We sought the strain along [0001] under uniaxial stress at which the longitudinal speed of sound of GaInP2 (P3m1) reached 5.280 km/s to within 0.006 km/s, using PBEsol calculations in Quantum ESPRESSO. The search was limited to the settings for which runs were possible, namely 0, +1.2, +2.4 and +3.6 %.

We started at +3.6 %, which gave 5.157 km/s. Because the first run, at an extreme setting, already gave a value that was too low, the search could only move in one direction. +1.2 % came next and gave 5.247 km/s. Following a straight line through the previous two runs to about +0.3 %, we ran at the nearest setting, 0 %, and obtained 5.278 km/s. The value was within the tolerance, which ended the search.